**Finding the share of Al replaced by In at which GaAlP2 (Pm) reaches a set band gap**

Sought is the share of Al replaced by In that brings the band gap of GaAlP2 (Pm) to 1.53 eV, to within 0.02 eV, as calculated with PBE in Quantum ESPRESSO 7.5. The crystal structures were relaxed beforehand with another method, PBEsol. The setting must be one of 0, 25, 50, 75 and 100 %, as no other runs are possible.

A first calculation at 100 % yields 0.90 eV.
Result of the first run: too low, at an extreme setting. That leaves the settings on one side only. Next: 75 %, which gives 1.19 eV.
By a linear estimate from the last two runs, the target lies near 46 %. The closest setting available, 50 %, gives 1.31 eV.
Next comes 0 %, the available setting nearest to 4 %, where a straight line through the last two runs reaches the target. It gives 1.60 eV.
With the target between the results at 0 % and 50 %, a setting in between, 25 %, gives 1.54 eV.
This is within the tolerance, so the search ends here.
By interpolation, the setting for exactly 1.53 eV is about 26.1 %.